Ti2N2O (Cmc2_1): setting the volume per atom by share of Ti replaced by Ge

Our goal here: a volume per atom of 16.34 Å³ for Ti2N2O (Cmc2_1), within 0.10 Å³, by choosing the right share of Ti replaced by Ge. All runs are done with PBEsol in GPAW 26.7.0. The available settings are 0, 25, 50, 75 and 100 %. Nothing in between can be computed.

At 50 %, our first calculation gives 15.53 Å³. Since the value is too low and one run gives no direction, we try 100 % next, which gives 13.97 Å³.

From the last two runs, a linear estimate puts the target at roughly 24 %. We run at 25 %, as close as we can get, and obtain 15.91 Å³. Fitting a straight line to the last two points gives about 8 %. The closest setting we can use is 0 %, with a result of 16.29 Å³. This value is close enough to the target, and we stop after four runs.